## Pressure as a means to set the mean nearest-neighbour distance of Mo (bcc)

The target is a mean nearest-neighbour distance of 2.6557 Å ± 0.0030 Å for Mo (bcc). The required pressure is found from PBEsol runs in VASP. The accessible settings are restricted to 0, 5, 10 and 20 GPa.

At 0 GPa, the result is 2.7111 Å. With the value too high, the next step follows from physics: pressure usually brings the atoms closer together. Hence 10 GPa, giving 2.6812 Å. The last two results, joined by a straight line, meet the target near 18.5 GPa. At 20 GPa, the closest available setting, the value is 2.6551 Å. This is within tolerance, and the search ends.